# The lattice thermal conductivity at 300 K of crystals that contain germanium: a targeted search

Among 15 crystals that contain germanium, a crystal is sought whose lattice thermal conductivity at 300 K equals 24.58 W/(m K) to within 3.00 W/(m K). Candidates are calculated one after the other with r2SCAN in the unnamed code. For all candidates, the mean atomic mass is available beforehand. The values are as follows.

```
candidate	mean atomic mass (u)
Ge3Sn (P-3m1)	84
Ag2GeTe3 (Cmc2_1)	112
Si5GeSn2 (Cmm2)	56
CdAg2GeTe4 (I-42m)	114
Si11Ge (P3m1)	32
TiGeO4 (Pmc2_1)	31
ZrTiGe2O8 (Immm)	34
Si7Ge (Amm2)	34
Ge5Sn (Imm2)	80
ZnAu2GeTe4 (I-4)	130
Si3GeO8 (C2/m)	24
BeGeAs2 (I-42d)	58
Zn2SiGeP4 (I-4)	44
Ge3SnO8 (Pmmm)	39
SiGeO4 (Pmmm)	27
```

In earlier results for crystals that contain germanium, the mean atomic mass and the lattice thermal conductivity at 300 K mostly move in opposite directions: a higher mean atomic mass goes with a lower lattice thermal conductivity at 300 K. This is used to select candidates. A first calculation for Ag2GeTe3 yields 0.78 W/(m K). As the value falls short of the target, the next candidate is chosen with a lower mean atomic mass. This is Ge5Sn (80 u), which yields 27.99 W/(m K). A straight line through the last two results puts the target at a mean atomic mass of about 84 u. Of the remaining candidates, Ge3Sn comes nearest (84 u), and it gives 23.26 W/(m K). The result matches the target of 24.58 W/(m K), so this is the crystal that was looked for.